Determination of the biaxial strain in the (0001) plane that sets the density of CdTe (wurtzite)

At which biaxial strain in the (0001) plane does the density of CdTe (wurtzite) come to 5.788 g/cm³, to within 0.007 g/cm³? Calculations with PBEsol in VASP 6.6.1 are used to find out. Calculations are available only at the following settings: -1, -0.5, 0, +0.5 and +1 %.

A first calculation at 0 % yields 5.822 g/cm³. So far the value is too high. It is known that stretching a crystal usually lowers its density. The next setting is therefore +1 %, which gives 5.751 g/cm³. The linear estimate is +0.48 %. The next run is therefore at +0.5 %, and it gives 5.786 g/cm³. This is within the tolerance, and the search ends.